Calculations with LDA in VASP were used to find which of 10 crystals of space group P-6m2 has a maximum zone-centre phonon frequency without LO shift of 406 cm⁻¹, within 20 cm⁻¹. We calculated one candidate at a time.

Earlier calculations provide the bulk modulus for every candidate. These values are given in the following table.

```
candidate,bulk modulus (GPa)
TaMoC2,351.6
NaNbSeS,82.8
Cr3Ge2,209.0
Ba2AgAuBi2,47.4
NaVSeS,79.8
CsBa2PI2,25.7
CsBa2PCl2,29.7
Rb3ICl2,18.5
HfNbN2,327.3
CsBa2PBr2,28.0
```

For crystals of space group P-6m2, earlier results indicate that the maximum zone-centre phonon frequency without LO shift is mostly higher where the bulk modulus is higher. The choice of candidates follows this trend.

1. The first candidate was Ba2AgAuBi2, with a maximum zone-centre phonon frequency without LO shift of 138 cm⁻¹.
2. The value was too low. The next candidate, Cr3Ge2, has a higher bulk modulus of 209.0 GPa, and it gave 404 cm⁻¹.

It is therefore the crystal that was looked for. The search required two runs.